Screening crystals of space group F-43m that contain rhodium for a target net spin moment per atom

The task is to find, among 8 crystals of space group F-43m that contain rhodium, one whose net spin moment per atom is 0.284 μB within 0.040 μB. Calculations use PBEsol in GPAW 26.7.0, one crystal at a time. Earlier calculations give the following mean nearest-neighbour distance for the candidates.

```
candidate  mean nearest-neighbour distance (Å)
MnNiRhSn                                 2.647
MnNiRhPb                                 2.691
ZnNiAuRh                                 2.603
MnNiRhSi                                 2.514
RbKRhF6                                  2.160
CuAgRhRu                                 2.625
AlCoCuRh                                 2.510
MnNiRhGe                                 2.551
```

The choice is guided by earlier results for crystals of space group F-43m that contain rhodium: where the mean nearest-neighbour distance is larger, the net spin moment per atom is mostly larger as well.

The first candidate is ZnNiAuRh. Its net spin moment per atom comes out at 0.166 μB.

The result falls short, so the search moves to a larger mean nearest-neighbour distance: MnNiRhSn (2.647 Å) yields 1.048 μB.

Joining the last two results by a straight line points to a mean nearest-neighbour distance of about 2.609 Å. Among the rest, CuAgRhRu, at 2.625 Å, is closest. Its result is 0.301 μB.

This crystal is the one looked for, found after three runs.